Target: minimum direct gap of 2.858 eV, within 0.100 eV, among 10 crystals of three elements. Method PBE, program CP2K 2026.2, one candidate per run.

The formation energy of each candidate, taken from earlier calculations, is listed below.

```
candidate  structure  formation energy (eV/atom)
K2ICl         P4/mmm                       -1.80
NbBrO2        P4/mmm                       -1.98
WMoO6           P4/n                       -2.04
Y6MoO12          R-3                       -3.30
GaAuS3          C2/c                       -0.22
Ba2IN           R-3m                       -1.09
TiSiO4           I-4                       -2.85
Pb2SeS          P3m1                       -0.47
Rb5AgSe3       P-62m                       -0.84
Al2SnO5         Pnma                       -2.30
```

Previous results show that, for crystals of three elements, the formation energies and minimum direct gaps mostly move in opposite directions: a higher formation energy goes with a smaller minimum direct gap. The choice was made accordingly.

The search begins with TiSiO4, which gives 4.131 eV. Too high. Next is K2ICl, whose formation energy is higher (-1.80 eV/atom). Result: 4.122 eV. The value exceeds the target. A higher formation energy is chosen, that of Rb5AgSe3 (-0.84 eV/atom), giving 0.919 eV. By the linear estimate, the formation energy should be about -1.42 eV/atom. Nearest among the remaining crystals: Ba2IN, -1.09 eV/atom, giving 1.147 eV. Search closed without a match. From the results so far and the rule used to guide the search, the wanted crystal is expected to have a formation energy between -1.80 eV/atom and -1.09 eV/atom, but none of the untried candidates falls in that range. The closest result was obtained for K2ICl, at 4.122 eV. Runs made: four runs.